The biaxial strain in the (0001) plane at which the mean nearest-neighbour distance of Sn4SeS7 (P3m1) equals 2.58 Å within 0.01 Å is sought. Calculations are carried out with PBE+D3(BJ) in VASP. Runs are possible at the following settings only: -1.2, 0, +1.2 and +2.4 %.

Starting at 0 %, the first result is 2.60 Å. So far the result is too high. It is known that stretching a crystal usually moves its atoms apart. The search is therefore moved to -1.2 %, and 2.58 Å is obtained. With this result inside the tolerance, the search is complete after two runs.